The question is which biaxial strain in the (001) plane brings the minimum optical phonon frequency of Si (diamond) to 495 cm⁻¹ within 1 cm⁻¹. It is answered by runs with PBEsol in Quantum ESPRESSO 7.5. Results can be obtained at -2, -1, +1 and +2 % only.

The first run is at -1 % and gives 515 cm⁻¹. The value is above the target. With one point the direction is unknown. A second run at -2 % gives 519 cm⁻¹. This moved the result away from the target. The next run goes the other way, to +1 %, and gives 502 cm⁻¹. A straight line through the last two runs reaches the target near +2.2 %. The nearest available setting is +2 %, which gives 495 cm⁻¹. The result is close enough to the target. No further runs are needed.

The table lists each run described above, in order.

```json
[
  {"strain (%)": -1, "min. optical phonon at Γ (cm⁻¹)": 515},
  {"strain (%)": -2, "min. optical phonon at Γ (cm⁻¹)": 519},
  {"strain (%)": 1, "min. optical phonon at Γ (cm⁻¹)": 502},
  {"strain (%)": 2, "min. optical phonon at Γ (cm⁻¹)": 495}
]
```